A beginner's guide to choosing among crystals of space group P-4m2 by volume per atom

Using PBE in VASP, we calculate the volume per atom of one candidate at a time, looking among 10 crystals of space group P-4m2 for one that gives 31.45 Å³ within 0.50 Å³.

Before starting, it helps to list what we already know: the mean atomic mass of every candidate.

```
candidate  mean atomic mass (u)
Mg2ZnS3                    35.0
BeTe3                      98.0
GaBi2O3                    89.3
HfTi2Ge3                   82.0
In4SbAs3                  100.7
Sc2Ta3O                   108.1
BeTe6                     110.7
BP2                        24.3
As2Se                      76.3
LiTlSe2                    92.3
```

Earlier results for crystals of space group P-4m2 show that those with a higher mean atomic mass mostly have a larger volume per atom. We can use this to guide our choice. To begin, we take LiTlSe2, which gives 28.03 Å³. Too low. The next candidate should have a higher mean atomic mass, so we take Sc2Ta3O, at 108.1 u, and get 17.80 Å³. This is a reminder that a rule of thumb can fail: Sc2Ta3O took us further from the target. The mean atomic mass is not the only factor, so we keep searching. Since the value falls short, we look for a higher mean atomic mass. BeTe6 has 110.7 u, and its result is 31.36 Å³. This is within the tolerance of the target, so this crystal is the one we were looking for.